## Search among chlorine-doped crystals for a given substitution energy

Problem: which of 10 chlorine-doped crystals has a substitution energy of 1.583 eV, within 0.090 eV? The substitution energy is calculated with r2SCAN in the unnamed plane-wave code, one candidate at a time.

Previous calculations provide the change in volume per atom of all candidates. They are collected in the following table.

```
candidate    crystal structure                      defect  change in volume (%)
Zr2CN                   P4/mmm  Cl-doped, cell of 32 atoms                 2.665
HfCu2Se3                  C2/m  Cl-doped, cell of 24 atoms                 0.300
Sr2RuO4                 I4/mmm  Cl-doped, cell of 35 atoms                 3.161
Ca3SiO5                    R3m  Cl-doped, cell of 27 atoms                 5.890
Zn2CdS3                  I-4m2  Cl-doped, cell of 30 atoms                 2.166
Cu4O3                 I4_1/amd  Cl-doped, cell of 28 atoms                 5.889
Zn3Cd3TeSe5               P3m1  Cl-doped, cell of 36 atoms                 2.148
CdGeP2                   I-42d  Cl-doped, cell of 32 atoms                 1.827
Cd8Se3S5                  P3m1  Cl-doped, cell of 48 atoms                 1.264
Mg2GaCuSe4               I-42m  Cl-doped, cell of 40 atoms                 0.953
```

In earlier results for chlorine-doped crystals, the change in volume per atom and the substitution energy mostly rise together: a larger change in volume per atom, a higher substitution energy. This trend guides the search among the candidates.

We start with Cl-doped Zn2CdS3. The result is 1.411 eV. Too low, so a larger change in volume per atom is chosen: Cl-doped Zr2CN, at 2.665 %. Result: 1.603 eV. This is the crystal that was looked for. The search took two runs.